At which thickness of a film with (11-20) faces does the electron affinity of CdTe (wurtzite) come to 3.264 eV, within 0.020 eV? Calculations with PBE0@PBE in GPAW 26.7.0 answer the question. Before these calculations, we relax all crystal structures with r2SCAN. For this question, the data set offers runs at 6.9, 9.2, 11.5 and 13.8 Å and nowhere else.

Starting at 11.5 Å, the calculation gives 3.371 eV. That is too high, and one run does not show which way to go, so a second run follows at 9.2 Å. It gives 3.269 eV. That matches the target of 3.264 eV within the tolerance, and the search ends after two runs.